### Adjusting biaxial strain in the (0001) plane to bring SiC (R3m) to a target electronic permittivity

Question: at which biaxial strain in the (0001) plane does the electronic permittivity of SiC (R3m) reach 6.66, within 0.01? I answer it with r2SCAN calculations in the unnamed code. The settings available to me are -1, -0.5, 0, +0.5 and +1 %, and no others.

I start at −0.5 %, which gives 6.59.

Too low. With a single run I cannot tell the direction, so I make a second run at −1 %, which gives 6.57.

Drawing a straight line through the last two results, I expect the target near +1.25 %. I run the closest setting, +1 %, and get 6.66.

That is within the tolerance, so I stop here after three runs.

Below is each run from the steps above, kept in the order I carried them out.

```json
[
  {"strain (%)": -0.5, "electronic relative permittivity": 6.59},
  {"strain (%)": -1, "electronic relative permittivity": 6.57},
  {"strain (%)": 1, "electronic relative permittivity": 6.66}
]
```